Finding a crystal with a given mean nearest-neighbour distance among crystals that contain oxygen

We look for a crystal with a mean nearest-neighbour distance of 2.777 Å, within 0.010 Å, among 13 crystals that contain oxygen. Each candidate is calculated separately with PET-OMat-S, using UPET 0.3.1. The following table lists the candidates together with their known mean atomic mass.

| candidate | structure | mean atomic mass (u) |
|---|---|---|
| Hf3VO8 | Cmmm | 60 |
| Mg14CoCuO16 | P4/mmm | 22 |
| SiGeO4 | Imm2 | 27 |
| Ba2TiPbO6 | P4/mmm | 63 |
| VCuGe2O6 | R3 | 36 |
| Cr3MoO8 | Pm | 32 |
| PbO | CsCl type | 112 |
| MnZnSO | P3m1 | 42 |
| TaGaO4 | C2/m | 52 |
| TiNbO4 | Cm | 34 |
| ScTaPb2O6 | C2/m | 74 |
| Sr2FeMoO6 | Fm-3m | 42 |
| CeO2 | I4_1/amd | 57 |

In earlier results for crystals that contain oxygen, candidates with a higher mean atomic mass have mostly had a larger mean nearest-neighbour distance. This is used here to narrow the choice.

The search starts with ScTaPb2O6. Its calculated mean nearest-neighbour distance is 2.143 Å. Since the last result is too low, PbO is chosen next for its higher mean atomic mass of 112 u. The calculation gives 2.780 Å. This crystal meets the requirement, and the search is complete after two runs.